### Selecting a crystal by band gap among crystals that contain gallium

PBE calculations in ABINIT are run one candidate at a time to find which of 14 crystals that contain gallium has a band gap of 1.21 eV, within 0.10 eV.

For every candidate, the mean atomic mass is known in advance:

| candidate | mean atomic mass (u) |
|---|---|
| AlGa3As2P2 (Cm) | 56.0 |
| ScAlGaBP4 (P1) | 34.5 |
| AlGa5As5P (P3m1) | 65.1 |
| GaIn2AsP2 (Cm) | 72.7 |
| Sc2GaInN4 (R3m) | 41.3 |
| AlGa2P3 (P-3m1) | 43.2 |
| YGa3N4 (Pm-3m) | 44.3 |
| BaCaAl4Ga4 (Cmmm) | 56.4 |
| ScAl2GaN4 (Cm) | 28.1 |
| LuAl2GaO6 (R3) | 39.5 |
| Al2GaN3 (P3m1) | 27.6 |
| TiGaInAs3 (P3m1) | 76.2 |
| Al4GaP5 (R3m) | 33.3 |
| Ga7InAs3P5 (Cm) | 61.4 |

Among crystals that contain gallium, a higher mean atomic mass has mostly gone with a smaller band gap in earlier results. The search uses this as a guide. For the first candidate, BaCaAl4Ga4, the result is 0.00 eV. Too low. Next comes Sc2GaInN4, whose mean atomic mass is lower at 41.3 u, and it gives 1.21 eV. The search is complete, since this crystal's result is within the tolerance.